Finding the right biaxial strain in the (11-20) plane for a chosen mean nearest-neighbour distance in Zn3TeSeS (P3m1)

The goal is a mean nearest-neighbour distance of 2.4378 Å for Zn3TeSeS (P3m1), give or take 0.0030 Å. The question is what biaxial strain in the (11-20) plane gets there. We use SevenNet-l3i5 calculations in SevenNet 0.13.0 to find out. Runs were possible at a fixed set of settings only. These were -3, -1.5, 0, +1.5 and +3 %.

A first calculation at 0 % gives 2.4663 Å.

The current value is too high. Here the physics helps, since stretching a crystal usually moves its atoms apart. The next setting is therefore -3 %. It gives 2.4384 Å.

That meets the target of 2.4378 Å. The answer is -3 %, with 2.4384 Å, found after two runs.